Which of 10 crystals of space group Pm reaches a minimum direct gap of 1.19 eV within 0.03 eV? I address this with LDA calculations in PySCF, one candidate after another. The geometries come from an earlier relaxation with r2SCAN+D3(BJ), not from the method used for the properties. I use the known mean atomic mass of the candidates, given below, to guide the search.

| candidate | mean atomic mass (u) |
|---|---|
| ZrTiS6 | 41.4 |
| W2Mo2Se7S | 95.4 |
| As3PS6 | 44.8 |
| ZrPtSe2S2 | 84.7 |
| W4Se3S5 | 94.4 |
| As3PSe6 | 73.0 |
| ZrHfSn2S8 | 63.6 |
| W2SeS3 | 90.5 |
| ZrSeS2 | 58.6 |
| Mo2TeSe2S | 84.9 |

In earlier results for crystals of space group Pm, candidates with a higher mean atomic mass mostly showed a larger minimum direct gap. I choose the next candidate accordingly. The first candidate is As3PSe6, for which I obtain 0.17 eV. The value lies below the target, so I select W2Mo2Se7S, with a higher mean atomic mass of 95.4 u. I find 1.20 eV. This crystal is the one sought, as its value is close enough to 1.19 eV to meet the tolerance.